Search over thickness of a film with (110) faces for a target work function of MoGe2 (I4/mmm)

We search for the thickness of a film with (110) faces that brings the work function of MoGe2 (I4/mmm) to 4.364 eV ± 0.004 eV, using PBEsol in VASP 6.6.1. All structures were taken from an earlier relaxation with PBE. Only 4.7, 7.1, 9.4 and 11.8 Å can be used as settings for the runs.

The first run, at 4.7 Å, gives 4.515 eV. Since the first run, at the extreme setting, came out too high, the search can only move in one direction. 9.4 Å comes next and gives 4.365 eV. The tolerance is met, and the search concludes.